## TiNbV2O8 (C2/m): choosing the biaxial strain in the (010) plane to obtain a given volume per atom

For TiNbV2O8 (C2/m), the aim is a volume per atom of 10.73 Å³, within 0.01 Å³, and the quantity to be varied is the biaxial strain in the (010) plane. The calculations were carried out at the PBE level in the unnamed code. Calculations are, however, available only at -1, -0.5, 0, +0.5 and +1 %, so the answer must be drawn from these settings alone.

At +0.5 %, the calculation yields 10.84 Å³. It is known that stretching a crystal usually gives it more volume. As the result obtained so far is too high, the search moves accordingly to 0 %, where the value is 10.76 Å³. The change was in the right sense but too small, and -0.5 %, beyond the last setting, is tried next. This yields 10.69 Å³. No setting meets the requirement. The target of 10.73 Å³ lies between the results for -0.5 % and 0 %, which are neighbouring settings, but neither result is within the tolerance. The closer of the two is 0 %, with 10.76 Å³. Linear interpolation between them reaches the target at about -0.21 %.